# Searching among films that contain tin for a prescribed ionisation energy

We search 14 films that contain tin for one with an ionisation energy of 7.83 eV to within 0.10 eV, computing each candidate in turn with PBEsol in GPAW 26.7.0. These calculations start from structures relaxed with r2SCAN. Below, each candidate is given with its band gap from prior calculations.

| candidate | crystal structure | film | band gap (eV) |
|---|---|---|---|
| SnSiO4(110) | C222_1 | 5.1 Å | 2.7 |
| Sn3TeSe2(100) | Immm | 4.4 Å | 0.8 |
| Si2Sn(100) | I-4m2 | 8.2 Å, H-capped | 0.8 |
| GeSnSeS(11-20) | R3m | 8.0 Å | 0.9 |
| Cd2Sn3O8(100) | C2/m | 10.6 Å | 1.7 |
| Si5Sn(11-20) | P3m1 | 7.9 Å, H-capped | 1.2 |
| ZnSnSb2(110) | I-42d | 4.4 Å | 0.6 |
| Si3Ge2SnC2(11-20) | P3m1 | 3.6 Å | 1.0 |
| HfSnO4(110) | I4_1md | 4.8 Å | 2.3 |
| NaSnP(11-20) | P6_3mc | 9.8 Å | 0.2 |
| GeSnTeSe(11-20) | R3m | 8.4 Å | 0.8 |
| Si3Sn(010) | Fmm2 | 14.5 Å, H-capped | 0.4 |
| PbSnS2(010) | Amm2 | 8.2 Å | 1.1 |
| SnS2(001) | Fd-3m | 7.8 Å | 1.0 |

Guided by earlier results for films that contain tin, in which the ionisation energy is mostly higher where the band gap is larger, the search proceeds accordingly. We start with SnSiO4(110), which gives 8.09 eV. This is too high, so a crystal with a smaller band gap follows: Cd2Sn3O8(100), with 1.7 eV. It gives 6.34 eV. This is too low, so a crystal with a larger band gap follows: HfSnO4(110), with 2.3 eV. It gives 7.83 eV. This crystal meets the target of 7.83 eV within the tolerance, so the search stops here.